## Finding the biaxial strain in the (001) plane at which Li4NF (I4_1/a) reaches a wanted volume per atom

For Li4NF (I4_1/a), we ask which biaxial strain in the (001) plane gives a volume per atom of 9.57 Å³, with a tolerance of 0.04 Å³, and answer it with PBEsol runs in Quantum ESPRESSO 7.5. Runs can be performed at -2.4, -1.2, 0, +1.2 and +2.4 %, but not at any intermediate setting.

We start at +1.2 %, which gives 9.78 Å³. Because stretching a crystal usually gives it more volume, a value that is too high points toward 0 %. That run gives 9.59 Å³. That result meets the target of 9.57 Å³ within the tolerance, and we stop after two runs.